Here we search 9 films with (11-20) faces for an ionisation energy of 3.788 eV, allowing 0.090 eV. The calculations use optB88-vdW in CP2K and treat one candidate at a time. The crystal structures used here had been relaxed beforehand with PBEsol. The following table gives the band gap for each candidate, as obtained in earlier calculations.

```
candidate	crystal structure	film	band gap (eV)
AgInTe2(11-20)	R-3m	4.2 Å	1.8
Na4HgP2(11-20)	R-3m	12.4 Å	0.5
LiNbO3(11-20)	R3c	10.3 Å	3.2
Al3Ga2B5N10(11-20)	–	7 Å, Ga at the surface	2.0
AlInSbAs(11-20)	R3m	8.6 Å	0.9
Ga2PN(11-20)	R3m	3.5 Å	2.4
Zn5SeS4(11-20)	R3m	5.7 Å	2.5
BaCaF4(11-20)	R-3m	4.1 Å	5.9
TlBiTeSe(11-20)	R3m	4.4 Å	1.2
```

To choose among the candidates, we use a trend seen in earlier results for films with (11-20) faces: those with a larger band gap mostly show a higher ionisation energy.

Our starting candidate is Zn5SeS4(11-20). Its ionisation energy turns out to be 6.232 eV.

We are above the target, and a crystal with a smaller band gap comes next: Na4HgP2(11-20), at 0.5 eV. Its result is 3.765 eV.

Since this falls within the tolerance, this crystal is the answer, found after two runs.